The question is which strain along [001] under uniaxial stress brings the transverse strain of In3AsP2 (Cc) to -0.13 %, within 0.03 %. Each run uses PBEsol in Quantum ESPRESSO. Runs can be made at -1, -0.5, +0.5 and +1 % and at no other settings.

At -1 %, the result is 0.29 %. The current value is too high. As a crystal that is stretched in one direction usually shrinks across it, the search steps to -0.5 % and obtains 0.14 %. A straight line through the last two runs reaches the target at about +0.40 %. The nearest available setting, +0.5 %, gives -0.14 %. That is close enough to -0.13 %, within tolerance, so no further run is made.